Crystals of space group C2/m: search by density of states near the Fermi level

Which of the 13 crystals of space group C2/m has a density of states near the Fermi level of 0.5 states/eV per atom, to within 0.1 states/eV per atom? Calculations with PW91 in SIESTA answer this, taking one candidate at a time. Structures: relaxed with PBEsol prior to these calculations.

The following table gives the known mean atomic mass of all candidates.

```
candidate,mean atomic mass (u)
PdPt4,177
Al2NiB6,20
CoCuAg2,85
Al2FeB6,19
Al2CuB6,20
Zr2V2ReW,109
Al3Cu4,48
WP2,82
Al7Co,31
Ni2Cu3,62
CaZrCo4Si4,48
Co6Pd,66
FeNiRu2,79
```

For crystals of space group C2/m, earlier results indicate that the density of states near the Fermi level is mostly higher where the mean atomic mass is higher. The search uses this as a guide.

Ni2Cu3 is calculated first. Its density of states near the Fermi level is 0.8 states/eV per atom.

Too high. Next: Al7Co, with a lower mean atomic mass (31 u). Result: 0.5 states/eV per atom.

This is the crystal sought. The search is complete after two runs.